Search over pressure for a target density in InBi3S6 (R3m)

We have been determining, by calculation with rev-vdW-DF2 in Quantum ESPRESSO 7.5, which pressure gives InBi3S6 (R3m) a density of 6.341 g/cm³ to within 0.010 g/cm³. Only the settings 0, 0.5, 1 and 1.5 GPa were available for runs, and no values between them have been computed.

The search opened with a run at 0 GPa, which gave 6.134 g/cm³. Since pressure raises the density, and the value found so far was too low, the search shifted to 0.5 GPa, where the result was 6.227 g/cm³.

Following a straight line through the previous two results, we expected to meet the target at about 1.11 GPa. The closest available setting, 1 GPa, gave 6.308 g/cm³. The direction was right but the step was too small, so the following run went further, to 1.5 GPa, where we found 6.382 g/cm³. The search ended without a setting that meets the tolerance. The target of 6.341 g/cm³ lies between the results for the neighbouring settings 1 GPa and 1.5 GPa, but neither comes close enough, and the nearer of the two is 1 GPa with 6.308 g/cm³. A straight line between the two results reaches the target at about 1.22 GPa.

The table below lists all runs described so far, in the order in which they were made.

| pressure (GPa) | density (g/cm³) |
|---|---|
| 0 | 6.134 |
| 0.5 | 6.227 |
| 1 | 6.308 |
| 1.5 | 6.382 |